### Finding the shear strain between [001] and [110] that gives SiC (zinc blende) a desired band gap

For SiC (zinc blende), the shear strain between [001] and [110] is sought at which its band gap comes to 1.02 eV, within 0.02 eV, by means of PBEsol calculations performed with GPAW. Calculations are available only at 0, +1.8, +3.6 and +5.4 %, so the answer can be given only in terms of these settings.

A first calculation at 0 % gives a value of 1.24 eV. The opening run used a setting at the limit of the range, and its value turned out to be too high. This left only one side of the range open, so the search moved on to +3.6 %, where the value was 1.02 eV. No further calculation is required, as this result already lies within the tolerance.